Search among crystals that contain potassium for a crystal with a set Debye temperature

The question addressed is which of 10 crystals that contain potassium has a Debye temperature of 193.7 K, within 10.0 K. The Debye temperature is calculated one candidate at a time with PBEsol in VASP. Values of mean nearest-neighbour distance from earlier calculations are given below for each candidate.

```json
[
  {"candidate": "KAgO2", "structure": "P2_1/c", "mean nearest-neighbour distance (Å)": 2.1509},
  {"candidate": "KNaBr2", "structure": "P4/mmm", "mean nearest-neighbour distance (Å)": 3.1439},
  {"candidate": "K2SrNb2O7", "structure": "I4/mmm", "mean nearest-neighbour distance (Å)": 2.1387},
  {"candidate": "K3BrO", "structure": "Pm-3m", "mean nearest-neighbour distance (Å)": 2.8017},
  {"candidate": "K4H3Cl", "structure": "Pm-3m", "mean nearest-neighbour distance (Å)": 2.9481},
  {"candidate": "K2PdAs2", "structure": "Cmcm", "mean nearest-neighbour distance (Å)": 2.8106},
  {"candidate": "K4I3Br", "structure": "Pm-3m", "mean nearest-neighbour distance (Å)": 3.4594},
  {"candidate": "K6SeS2", "structure": "I4/mmm", "mean nearest-neighbour distance (Å)": 3.2059},
  {"candidate": "K4SeS", "structure": "R-3m", "mean nearest-neighbour distance (Å)": 3.2037},
  {"candidate": "K2TaNbO6", "structure": "P4/mmm", "mean nearest-neighbour distance (Å)": 2.1571}
]
```

For crystals that contain potassium, it is known from earlier results that a larger mean nearest-neighbour distance mostly goes with a lower Debye temperature. Candidates are chosen with this in mind.

A first calculation was made for KAgO2, giving 320.6 K. That is too high, so the next candidate should have a larger mean nearest-neighbour distance: K3BrO, with a mean nearest-neighbour distance of 2.8017 Å. It gives 255.6 K. From a straight line through the last two points, the target is expected at a mean nearest-neighbour distance of about 3.4215 Å. The run was made for K4I3Br, whose mean nearest-neighbour distance of 3.4594 Å is closest, giving 138.7 K. A linear estimate from the last two results places the target near a mean nearest-neighbour distance of 3.1500 Å. The closest remaining candidate is KNaBr2, at 3.1439 Å, for which 188.2 K was obtained. The result matches the target, 193.7 K, and this crystal is accepted. The search is completed after four runs.